Sought: the biaxial strain in the (0001) plane at which HgO (P3_221) has a band gap of 1.166 eV, within 0.006 eV. Calculations with PBE+D3(BJ) in VASP. Calculations can be run at -1.5, -0.75, 0, +0.75 and +1.5 % and at no other settings.

Run 1 at 0 %: 1.183 eV. The result is too high, but a single run does not give the direction. At +0.75 %: 1.211 eV. A straight line through the last two results points to about −0.46 %. The nearest setting, −0.75 %, gives 1.155 eV. The available settings cannot reach 1.166 eV within tolerance. It falls between the results for the neighbours −0.75 % and 0 %, of which −0.75 % is nearer at 1.155 eV. Linear interpolation suggests a setting of about −0.46 %.